A search over strain along [100] under uniaxial stress for a chosen density of Ir3RuO8 (Immm)

Calculations with PBEsol in the unnamed code were used to determine at which strain along [100] under uniaxial stress the density of Ir3RuO8 (Immm) came to 10.56 g/cm³, within 0.01 g/cm³. Runs could be performed only at 0, +1, +2 and +3 %.

The first run, at 0 %, gave 10.67 g/cm³. The value so far was too high. Since stretching a crystal usually lowers its density, the next run used +1 %, which gave 10.63 g/cm³. Drawing a straight line through the last two results placed the target near +2.8 %. The closest setting available was +3 %, and it gave 10.56 g/cm³. That value was close enough to 10.56 g/cm³, and no further runs were made. In total the search took three runs.